**Screening selenium-doped crystals for a target substitution energy**

The question is which of 14 selenium-doped crystals has a substitution energy of 1.0 eV, within 0.2 eV. We calculate the substitution energy with SevenNet-l3i5 in SevenNet 0.13.0, one candidate at a time. Below are the values of change in volume per atom for all candidates, as obtained in earlier calculations.

```
candidate     crystal structure                      defect  change in volume (%)
SrTiO3                   I4/mcm  Se-doped, cell of 40 atoms                  0.68
Al4As3P                     R3m  Se-doped, cell of 32 atoms                  1.06
MgCN2                      R-3m  Se-doped, cell of 64 atoms                  3.28
MgTi2O5                    Cmcm  Se-doped, cell of 48 atoms                  2.75
Cu2HgSiTe4                I-42m  Se-doped, cell of 32 atoms                 -1.26
Zr3HfN4                    C2/m  Se-doped, cell of 32 atoms                  3.82
LiNbO2                 P6_3/mmc  Se-doped, cell of 32 atoms                 10.19
InAlN2                      R3m  Se-doped, cell of 28 atoms                  4.76
BaSrCa2N2Cl2                R3m  Se-doped, cell of 32 atoms                  1.27
Ga6PN5                       Cm  Se-doped, cell of 24 atoms                  7.37
AlB3As2P2                   R3m  Se-doped, cell of 32 atoms                  0.09
Al3In2SbAs4                 R3m  Se-doped, cell of 30 atoms                  0.14
B3BiSbAs                   P3m1  Se-doped, cell of 24 atoms                  0.25
SrCuSb                 P6_3/mmc  Se-doped, cell of 24 atoms                 -0.82
```

Within selenium-doped crystals, earlier results link a larger change in volume per atom to a higher substitution energy in most cases. This relation shapes the choice of candidates. Our first calculation was for Se-doped MgTi2O5. Its substitution energy is 5.7 eV. The result is above the target, which points to a crystal with a smaller change in volume per atom. Next is Se-doped Cu2HgSiTe4 (-1.26 %), giving -0.2 eV. A straight line through the last two results puts the target at a change in volume per atom of about -0.44 %. Of the remaining candidates, Se-doped SrCuSb (-0.82 %) comes nearest, and it gives -0.8 eV. Against the rule of thumb, Se-doped SrCuSb takes us further from the target. Clearly the change in volume per atom is not the only factor. Since the value is too low, we picked Se-doped BaSrCa2N2Cl2, which has a larger change in volume per atom of 1.27 %. The result is 1.1 eV. This is within the tolerance, so this crystal is the one sought.